This part of the report searches for the pressure that gives Al8Sb4AsP3 (R3m) a band gap of 0.80 eV, within 0.02 eV, based on calculations with GLLB-SC in GPAW. The geometries were not relaxed as part of these calculations, but had been relaxed beforehand with PBEsol. Only the settings 0, 1.5, 3 and 4.5 GPa were available for the runs.

The first run, at 0 GPa, gives 1.11 eV.
Run one used an end setting and came out too high. That leaves settings on one side only. Next is 3 GPa, which gives 0.90 eV.
Drawing a straight line through the last two results, the target would be reached at about 4.4 GPa. The closest setting available is 4.5 GPa, and it gives 0.80 eV.
This meets the target of 0.80 eV within the tolerance, which brought the search to an end.